Sought is a crystal among 16 crystals of space group P3m1 whose longitudinal speed of sound is 9.177 km/s (within 0.200 km/s). Candidates are calculated one after the other with PET-OMat-S, using UPET 0.3.1. The table below gives the known mean atomic mass of every candidate.

| candidate | mean atomic mass (u) |
|---|---|
| Mg2ZnCdTe4 | 92.1 |
| MnRhBiAs | 110.4 |
| B3P2N | 18.1 |
| CrMoCN | 43.5 |
| FeCo4Ni3 | 58.5 |
| CuAg2Sn | 99.5 |
| Mg3Cd3TeS5 | 58.2 |
| MoSi3C4 | 28.5 |
| Co5Ni4Ag | 63.7 |
| ZrTi2CN2 | 37.8 |
| ZnCdSeS | 72.2 |
| TaVN | 82.0 |
| Ta4WCN4 | 97.6 |
| AlGaInSb3 | 96.1 |
| Si5Ge5Pb2 | 76.5 |
| AlGa2PN2 | 37.6 |

Among crystals of space group P3m1, a higher mean atomic mass has mostly been found together with a lower longitudinal speed of sound in earlier results. The choice of the next candidate was guided by this.

The first candidate is Mg2ZnCdTe4, for which 3.463 km/s is obtained. Since the value is too low, a lower mean atomic mass is looked for. MoSi3C4 (28.5 u) is chosen and gives 9.114 km/s. The search is complete at this point. The crystal sought is this one, found after two runs.